TiAl (P4/mmm): control of the Fermi velocity by variation of the pressure

Runs at different values of the pressure were performed with PBEsol in FLEUR MaX-R8.1 in order to bring the Fermi velocity of TiAl (P4/mmm) to 3.671 ×10⁵ m/s, within 0.005 ×10⁵ m/s. The settings accessible to the calculations are restricted to 0, 2, 4, 6 and 8 GPa.

Starting at 4 GPa, the calculation yields 3.723 ×10⁵ m/s. A second run is required because the first value lies above the target and a single point does not indicate the direction. At 0 GPa, 3.669 ×10⁵ m/s is obtained. The result therefore agrees with the target of 3.671 ×10⁵ m/s within the tolerance, so no further runs were made. In total, two runs were required. The setting that would give exactly 3.671 ×10⁵ m/s is estimated by interpolation to be about 0.15 GPa.